The question is this. At what biaxial strain in the (001) plane does the in-plane stress of GaInP2 (I-42d) reach -3.9 GPa, within 0.3 GPa? We answer it with PBEsol calculations in VASP. Only a fixed set of settings is allowed: -3, -1.5, +1.5 and +3 %.

At +3 %, the starting point, the value is 3.0 GPa. The result so far is too high. Physics gives a guide here: more stretching needs more tensile stress. Following it, we choose +1.5 % and obtain 1.6 GPa.

From the last two runs, a linear estimate gives roughly -4.4 %. The closest setting we can use is -3 %. There the value is -3.7 GPa. This meets the target of -3.9 GPa. We stop here.